At which share of Se replaced by S does the lattice parameter a of NbW3Se8 (Pm) come to 5.756 Å, within 0.010 Å? This was answered with rev-vdW-DF2 calculations in VASP 6.6.1. Runs were possible only at 0, 12.5, 62.5, 75 and 100 %.

The first run, at 62.5 %, gave 5.877 Å.

The value was above the target. With a single run the direction was unknown, so a second run followed at 100 %, giving 5.759 Å.

That met the target of 5.756 Å within the tolerance, which closed the search.